Goal: an electronic permittivity of 2.590, within 0.070. Candidates: 9 crystals that contain chlorine. Method: PBE in VASP 6.6.1, one candidate per run. From earlier calculations, the band gap of each candidate is known:

```
candidate          band gap (eV)
AlCl3 (ReO3 type)          0.582
Rb3BrCl2 (P-6m2)           4.226
NaCl (CsCl type)           3.981
LaClO (P4/nmm)             4.099
RbCl (CsCl type)           4.758
CaHCl (P6_3/mmc)           3.734
Na2HCl (P4/mbm)            2.769
CsRbCl2 (P4/mmm)           4.885
Cd4P6ICl (C2)              1.086
```

In crystals that contain chlorine, band gap and electronic permittivity mostly move in opposite directions: a larger band gap goes with a lower electronic permittivity. Earlier results show this, and we use it here.

First candidate: CaHCl. Result: 3.718. This is too high. So the next crystal should have a larger band gap. We take RbCl, with band gap 4.758 eV. It gives 2.586. The result is within the tolerance of the target. We have found the crystal.